Runs with rigid-ion Morse in LAMMPS are used to locate the biaxial strain in the (001) plane at which the density of MgZn2O3 (Cm) equals 4.80 g/cm³, within 0.01 g/cm³. The calculations can be done at -1.5, -0.75, 0, +0.75 and +1.5 % and at no other settings.

Run 1, at 0 %, gives 4.77 g/cm³. So far the value is too low. The next run uses -0.75 %, chosen because stretching a crystal usually lowers its density. It gives 4.80 g/cm³. That meets the target 4.80 g/cm³ within tolerance. Search stopped after two runs.